**Crystals that contain cadmium screened for a target elastic constant C11**

The aim is to identify, among 11 crystals that contain cadmium, one whose elastic constant C11 equals 123.5 GPa within 8.0 GPa. Each candidate is calculated separately in MACE 0.3.16 using MACE-MPA-0. The table below shows the formation energy of each candidate, as obtained in earlier calculations.

\begin{tabular}{lr}
\hline
candidate & formation energy (eV/atom) \\
\hline
CdSiTeC (P3m1) & 0.5930 \\
CdCoNiGe (P4mm) & -0.0679 \\
CdS (wurtzite) & -0.6504 \\
TiCd2GeO6 (R3) & -1.9841 \\
ZnCdGe2O6 (R3) & -1.6342 \\
CaZn2Cd3O6 (P3m1) & -1.5416 \\
Cd2SeS (R-3m) & -0.4908 \\
Cd2Hg2TeS3 (P3m1) & -0.3171 \\
CdCuAgSiS4 (I-4) & -0.4847 \\
CdZnS2 (R3m) & -0.7005 \\
Mg4CdTe4Se (R-3m) & -0.7763 \\
\hline
\end{tabular}

In earlier results for crystals that contain cadmium, those with a higher formation energy have, for the most part, a lower elastic constant C11. The selection of candidates takes this into account.

The initial calculation, for TiCd2GeO6, returns 264.4 GPa. That is too high, so the next candidate has a higher formation energy: CdZnS2, at -0.7005 eV/atom. It gives 90.0 GPa. Linear estimation from the two latest results points to a formation energy near -0.9471 eV/atom. The remaining candidate closest to this is Mg4CdTe4Se (-0.7763 eV/atom), for which the result is 73.2 GPa. For Mg4CdTe4Se the value moved in the wrong direction. This indicates that the formation energy does not fully determine the result, and the search goes on. With the value too low, CaZn2Cd3O6 is chosen next for its lower formation energy of -1.5416 eV/atom. The calculation returns 119.2 GPa. This is close enough to the target of 123.5 GPa, and the search concludes with this crystal after four runs.